## Screening crystals that contain mercury by band gap

Which of these 8 crystals that contain mercury has a band gap of 0.75 eV, to within 0.03 eV? We find out by calculating candidates one after another with PBEsol in GPAW.

The formation energy for each candidate is already known from earlier calculations:

```
candidate     structure  formation energy (eV/atom)
Cd3HgS4            P3m1                      -0.536
HgTe2I             Pmma                      -0.142
Cu4Hg2GeSnS8       Amm2                      -0.345
MgCd2HgSe4        I-42m                      -0.638
MgHgSi2O6            R3                      -2.207
Mn5HgTe4Se2        P3m1                       0.055
ZnHg2Te2S          P3m1                      -0.272
CdHgS2              R3m                      -0.430
```

Earlier work on crystals that contain mercury gives a useful rule of thumb: higher formation energy, mostly smaller band gap. That is what steers the next pick. The first candidate is Cu4Hg2GeSnS8, and its band gap comes out at 0.00 eV. We fell short, so the next pick has a lower formation energy. That is MgCd2HgSe4, with -0.638 eV/atom, giving 0.63 eV. Too low. Next is MgHgSi2O6, whose formation energy is lower at -2.207 eV/atom, and it gives 2.16 eV. Closing note on this search. The results so far, read together with the guiding rule, put the formation energy of the wanted crystal between -2.207 eV/atom and -0.638 eV/atom. Among the candidates not yet tried, none has a formation energy in that range. Nearest so far: 0.63 eV, for MgCd2HgSe4.